The band gap of Zn2CdHgS4 (Cm) should come to 1.354 eV, within 0.004 eV. I searched for the biaxial strain in the (010) plane that does this, using r2SCAN in VASP. We can only run it at -3.6, -2.4, -1.2 and 0 %.

At 0 %, the result was 1.287 eV.

My first run was at an end of the range. The value came out too low. That leaves settings on one side only, so I moved to -1.2 %. It gives 1.331 eV.

The value moved the right way but didn't get there. So I pushed on to -2.4 %, which gave 1.355 eV.

This lies within the tolerance of the target. The search took three runs.